The question is at which strain along [001] under uniaxial stress the product of resistivity and mean free path of RuO2 (rutile) reaches 13.41 ×10⁻¹⁶ Ω m², within 0.08 ×10⁻¹⁶ Ω m². I answered it with r2SCAN calculations in the unnamed plane-wave code. Settings other than -1, -0.5, 0, +0.5 and +1 % cannot be run.

Run one, at 0 %: 14.40 ×10⁻¹⁶ Ω m².

This is above the target, and the direction is not yet known. A second run at -1 % gives 13.41 ×10⁻¹⁶ Ω m².

The result is within the tolerance. The search is finished after two runs.